# A crystal among crystals of space group I-4 with the target density

The question was which of these 14 crystals of space group I-4 reaches a density of 5.342 g/cm³, give or take 0.100 g/cm³. I worked through them one by one with WC in GPAW.

The table below gives the mean atomic mass of each candidate, known before the search.

```
candidate    mean atomic mass (u)
Al4Sb2AsP                    57.2
BSbO4                        32.8
GaPO4                        27.4
GaInCdSiAs4                  78.1
AlPO4                        20.3
ZnGaInTe4                   108.6
CdAgAuSiSe4                  95.2
BPO4                         17.6
CaIn2Te4                    111.4
In2CuAgS4                    66.2
AlGa4As5                     68.0
In4Sb2AsP                   101.1
NaGa2AgTe4                   97.6
BAsO4                        25.0
```

The choice was guided by earlier results on crystals of space group I-4: those with a higher mean atomic mass mostly also have a higher density. I began with ZnGaInTe4 and found a density of 5.848 g/cm³. Too high. Next I took CdAgAuSiSe4, whose mean atomic mass is lower (95.2 u), and got 6.320 g/cm³. CdAgAuSiSe4 moved the result away from the target despite its mean atomic mass, which shows that mean atomic mass isn't the whole story. The search went on from there. With the value too high, the next candidate is AlGa4As5, with a lower mean atomic mass (68.0 u). It yields 4.912 g/cm³. From a linear estimate based on the last two results, the target should be near a mean atomic mass of 76.3 u. The closest remaining candidate is GaInCdSiAs4, at 78.1 u, which gave 5.277 g/cm³. So this one fits, and I did not need to look further.